# Finding a target band gap among crystals of space group P2/m that contain oxygen

The question is which of these 9 crystals of space group P2/m that contain oxygen has a band gap of 0.380 eV, within 0.060 eV. The band gap is calculated with PBEsol in CP2K, one candidate at a time. The crystal structures were relaxed with r2SCAN beforehand, and these calculations use those geometries. The mean atomic mass is already known for every candidate and is listed below.

| candidate | mean atomic mass (u) |
|---|---|
| Bi4S3O3 | 98.0 |
| TiSi3O8 | 21.7 |
| Zr2SiGeO8 | 34.3 |
| HfZn4SnO8 | 49.1 |
| HfTiMo2O8 | 45.5 |
| Cd4SiGeO8 | 48.5 |
| Cd4SiSnO8 | 51.7 |
| HfSi3O8 | 32.6 |
| Si3GeO8 | 23.7 |

Among crystals of space group P2/m that contain oxygen, a higher mean atomic mass has mostly gone with a smaller band gap in earlier results, so the next candidate is chosen accordingly.

1. The first candidate is HfZn4SnO8, with a band gap of 1.660 eV.
2. To bring the value down, the next candidate has a higher mean atomic mass: Cd4SiSnO8 (51.7 u). The result is 0.524 eV.
3. That is too high, so the next pick has a higher mean atomic mass: Bi4S3O3, with 98.0 u. It gives 0.389 eV.

That is within the tolerance, so this crystal is the one being looked for.